# Tuning the band gap of ZnSnO3 (R-3) by thickness of a film with (0001) faces

For ZnSnO3 (R-3) I looked for the thickness of a film with (0001) faces that gives a band gap of 1.78 eV, accepting a deviation of up to 0.05 eV. The calculations were done with PBEsol+D3(BJ) in SIESTA 5.4.2. All structures used here had already been relaxed with PBEsol. The settings open to me are 4.7, 9.4, 14 and 18.7 Å. Nothing in between can be run.

My first setting was 9.4 Å, which gives 2.23 eV. The value is above the target. With only one point I cannot tell which way to move, so I ran a second calculation at 4.7 Å, which gives 2.78 eV.

The change went the wrong way, so the next setting is 18.7 Å, on the opposite side. It yields 1.81 eV. This is close enough to the target of 1.78 eV, and the search ends after three runs.